This search goes through 10 crystals that contain magnesium until one reaches a minimum direct gap of 0.892 eV within 0.100 eV. Calculations use r2SCAN in the unnamed plane-wave code, one candidate at a time. The formation energy of each candidate is known from earlier calculations:

```
candidate            formation energy (eV/atom)
MgCd2Te3 (P3m1)                         −0.7302
MgSnO3 (R-3)                            −2.3093
MgTiSe3 (R-3)                           −1.2833
MgZnSeS (P3m1)                          −1.1852
MgSn2Pb3Te6 (C2/m)                      −0.4940
MgZn2Te3 (Pmm2)                         −0.7139
NaMgF3 (Pnma)                           −3.5121
MgGaInTe4 (I-4)                         −0.6198
MgGeSbN (P3m1)                          −0.2069
Mg2Zn2CdSe5 (I-4m2)                     −1.0644
```

For crystals that contain magnesium, earlier results link a higher formation energy to a smaller minimum direct gap in most cases. This trend guides which candidate is tried next. The search begins with MgCd2Te3, whose minimum direct gap is 1.586 eV. Since the value is too high, we choose MgSn2Pb3Te6, whose formation energy is higher at −0.4940 eV/atom. The result is 0.820 eV. With this result, the sought crystal is found and the search is complete.